To find the biaxial strain in the (0001) plane at which Al2SbAs (R3m) has a density of 3.884 g/cm³, within 0.007 g/cm³, a series of PBE calculations was run in VASP. Only the settings -2.4, -1.6, -0.8 and 0 % were available for the runs.

At -0.8 %, the first calculation gives a value of 3.926 g/cm³. At this point the result is too high. It is known that stretching a crystal usually lowers its density. This points the search toward 0 %, where the value is 3.879 g/cm³. That value is close enough to the target of 3.884 g/cm³, and no further runs are needed. Between the runs, the value would equal 3.884 g/cm³ exactly at roughly -0.085 %, by interpolation.